Finding the pressure that gives MgZn4O5 (I-4m2) a set lattice parameter a

Task: find the pressure at which MgZn4O5 (I-4m2) has a lattice parameter a of 3.201 Å ± 0.002 Å, using r2SCAN in VASP. Calculations are limited to the settings 0, 2.5, 5 and 7.5 GPa.

Starting point: 0 GPa, giving 3.228 Å. So far the result is too high, and pressure usually shortens the lattice parameters. The search therefore moves to 2.5 GPa and obtains 3.213 Å. From a straight line through the last two points, the target lies at about 4.5 GPa. At 5 GPa, the nearest available setting, the run gives 3.200 Å. The result is close enough to 3.201 Å, and the search ends here.